Lattice parameter b of Hg4Te3S (Pmm2) as a function of share of Hg replaced by Zn

Question: at which share of Hg replaced by Zn does the lattice parameter b of Hg4Te3S (Pmm2) reach 8.3832 Å, within 0.0300 Å? The answer is obtained from PBEsol calculations in the unnamed code. Calculations are available only at 0, 25, 50, 75 and 100 %.

At 25 %, the calculation yields 8.8200 Å. Above target, direction unknown. A second run at 0 % gives 9.0147 Å. By a linear estimate from the two latest runs, the target lies at about 81 %. The run is made at 75 %, the nearest possible setting, and gives 8.4620 Å. The target has not yet been reached in this direction. At 100 %, further on, the value is 8.3648 Å. This is within the tolerance of the target, and the search ends.